**FeCoB (Fmmm): the lattice parameter b as a function of the share of B replaced by C**

The task is to determine the share of B replaced by C that brings the lattice parameter b of FeCoB (Fmmm) to 7.004 Å ± 0.001 Å, by calculations with PBE in VASP 6.6.1. Results can be obtained at 0, 8.33, 12.5 and 25 %, but not at intermediate settings.

At 12.5 %, the starting point, the result is 7.008 Å. The result lies above the target. To learn which way to move, a second run is made at 0 %. It gives 7.030 Å.

Since the value moved away from the target, the direction is reversed. At 25 % the result is 7.005 Å. This meets the tolerance. The search is complete.